The goal is a lattice parameter c of 11.8086 Å, within 0.0060 Å, for MgCu2GeTe4 (I-42m), and the setting we vary is the share of Te replaced by As. All runs use r2SCAN in the unnamed code. The calculations can only be carried out at 0, 5, 12.5 and 25 %, so the answer has to come from among these settings.

The first run, at 0 %, gives 11.9649 Å. The first run used the setting at the very end of the range, and its result came out too high. That leaves only the settings on one side of it, so the next run used 12.5 %, which gave 11.8101 Å. The result is within the tolerance, which completes the search after two runs.